# Finding the thickness of a hydrogen-capped film with (110) faces that gives Ge (diamond) the wanted minimum direct gap

The question here is at which thickness of a hydrogen-capped film with (110) faces the minimum direct gap of Ge (diamond) reaches 1.088 eV, within 0.040 eV. I answer it with calculations using PBE in CP2K. The crystal structures had been relaxed with r2SCAN before these calculations. For reference, the settings that can be run are 6.1, 10.2, 14.3 and 18.3 Å. Values in between cannot be computed directly.

Starting at 18.3 Å, the calculation gives 0.688 eV.
The value from the first run, taken at an end of the range, was too low. The settings left to try all lie on the same side of it. Of these, 14.3 Å is next, with a result of 0.872 eV.
Closer, but not there yet. I continue to 10.2 Å and get 1.081 eV.
This lies within the tolerance of the target, so the search ends here.